### Screening crystals that contain tellurium for a target formation energy

The question is which of 11 crystals that contain tellurium has a formation energy of −0.20 eV/atom, within 0.03 eV/atom. The formation energy is calculated with PBE+D3(BJ) in VASP, one candidate at a time.

Previous calculations have already provided the mean nearest-neighbour distance of all candidates, as shown here:

| candidate | mean nearest-neighbour distance (Å) |
|---|---|
| ZrHf3TeSe7 (Cm) | 2.68 |
| AlInTe2 (P-6m2) | 2.72 |
| Nb2TeSeS2 (R3m) | 2.54 |
| Sb4Te5Se (P2/m) | 3.00 |
| Bi4Sb4Te5Se6S (Pm) | 2.93 |
| Sb6Te4Se3S2 (Cm) | 2.87 |
| Ga6In6Te2Se9S (P31m) | 2.57 |
| PtWTe2Se2 (P3m1) | 2.61 |
| V2TeSe3 (P3m1) | 2.51 |
| In4TeSeS2 (R3m) | 2.65 |
| In2Sb2Te5Se (R3m) | 2.95 |

Among crystals that contain tellurium, a larger mean nearest-neighbour distance has mostly gone together with a higher formation energy in earlier results, and we can use that to pick candidates.

For AlInTe2, the first one tried, the formation energy is −0.26 eV/atom. The result is below the target, so I moved to a crystal with a larger mean nearest-neighbour distance, namely Sb6Te4Se3S2 (2.87 Å). That gives −0.21 eV/atom. So this crystal is the one, found after two runs.